**The effective electron mass of crystals of three elements and the search for a target value**

This section identifies which of 10 crystals of three elements has an effective electron mass of 0.358 mₑ, within 0.060 mₑ. We calculated candidates one by one with PBE in VASP 6.6.1.

Earlier calculations give the band gap of every candidate. These values are listed below.

```
candidate  structure  band gap (eV)
InPO3            R32            1.1
AlIn3P4         Amm2            0.9
RbLuO2          R-3m            3.3
CsNiI3      P6_3/mmc            0.7
BaCu2O2     I4_1/amd            1.4
La4Hf3O12        R-3            4.3
SrZrO3          Imma            3.6
Li2GeO3       Cmc2_1            3.6
Ga8As7P           Cm            0.3
YInN2          P-4m2            0.5
```

Among crystals of three elements, a larger band gap mostly goes with a larger effective electron mass, according to earlier results. This trend guided the search. La4Hf3O12 was calculated first. It gives 1.978 mₑ. The value is too high. The next candidate, AlIn3P4, has a smaller band gap of 0.9 eV and gives 0.084 mₑ. A straight line through the last two results puts the target at a band gap of about 1.4 eV. Of the remaining candidates, BaCu2O2 comes nearest (1.4 eV). It gives 0.372 mₑ. The result is within the tolerance, so the search ends with this crystal after three runs.